The aim of this search is to find which of 16 crystals that contain palladium has a maximum zone-centre phonon frequency without LO shift of 419.95 cm⁻¹, within 10.00 cm⁻¹. The maximum zone-centre phonon frequency without LO shift is calculated with PBEsol in VASP 6.6.1 for one candidate at a time.

The table below lists the candidates together with their mean atomic mass, which is already known.

| candidate | mean atomic mass (u) |
|---|---|
| LiPd (WC type) | 56.68 |
| InPd3 (I4/mmm) | 108.52 |
| Pd5Mo (P-62m) | 104.68 |
| AlAg2Pd (F-43m) | 87.29 |
| AuPd (CsCl type) | 151.69 |
| CoPdSn2 (P-3m1) | 100.69 |
| PdW2B2 (Immm) | 99.14 |
| PdPtSi (I-4m2) | 109.86 |
| AuPdSnBi (P3m1) | 157.77 |
| FeNi2Pd (I4/mmm) | 69.91 |
| PdPt3 (I4/mmm) | 172.91 |
| TlPd5Se (P4/mmm) | 116.49 |
| CoNi2Pd (Pmm2) | 70.68 |
| CuPd2 (I4/mmm) | 92.13 |
| Au3Pd (Cu3Au type) | 174.33 |
| ScPdAs (half-Heusler) | 75.43 |

Among crystals that contain palladium, earlier results show that those with a higher mean atomic mass mostly have a lower maximum zone-centre phonon frequency without LO shift. This trend guided the choice of candidates.

1. For AlAg2Pd, the first candidate, the maximum zone-centre phonon frequency without LO shift is 216.13 cm⁻¹.
2. With the result too low, LiPd is chosen next for its lower mean atomic mass of 56.68 u. It gives 416.11 cm⁻¹.

This value meets the target within the tolerance, so this crystal is the one being looked for.